# Search over pressure for a target lattice parameter a of MgCN2 (R-3m)

At which pressure does the lattice parameter a of MgCN2 (R-3m) reach 3.149 Å, within 0.009 Å? This is determined by calculations with r2SCAN in VASP 6.6.1. The available settings are limited to 0, 4, 8, 12 and 16 GPa.

A first run at 0 GPa gives 3.256 Å. The value so far is too high. Since pressure usually shortens the lattice parameters, the next setting was taken on the side this indicates: 4 GPa, which gave 3.201 Å. The last two runs, joined by a straight line, put the target near 7.8 GPa. At 8 GPa, the nearest available setting, 3.155 Å is obtained. The value is within the tolerance, and the search was stopped here, after three runs.